From 11 crystals of the CsCl type, find one with an elastic constant C44 of 46 GPa, to within 4 GPa. Candidates are calculated singly with r2SCAN in GPAW 26.7.0. Given data: the mean nearest-neighbour distance of every candidate, taken from earlier calculations.

| candidate | mean nearest-neighbour distance (Å) |
|---|---|
| ZnRh | 2.5977 |
| LiAg | 2.7282 |
| ZnCu | 2.5354 |
| ZnIr | 2.6035 |
| WMo | 2.7389 |
| AlRu | 2.5899 |
| ScCd | 3.0491 |
| ZnAu | 2.7357 |
| CsAu | 3.7108 |
| BeNi | 2.2471 |
| ZnAg | 2.7233 |

Guide for the choice: in earlier results for crystals of the CsCl type, the elastic constant C44 is mostly lower where the mean nearest-neighbour distance is larger.

Candidate one, ZnRh, has an elastic constant C44 of 106 GPa. Too high. Next is ScCd, chosen for its larger mean nearest-neighbour distance of 3.0491 Å, and it gives 64 GPa. Since the value is too high, the search moves to a larger mean nearest-neighbour distance. The choice is CsAu (3.7108 Å), which gives 10 GPa. Result: no crystal found. From the results so far and the rule that guided the search, the wanted crystal should have a mean nearest-neighbour distance between 3.0491 Å and 3.7108 Å, yet none of the untried candidates falls in that range. The closest result was that of ScCd, with 64 GPa.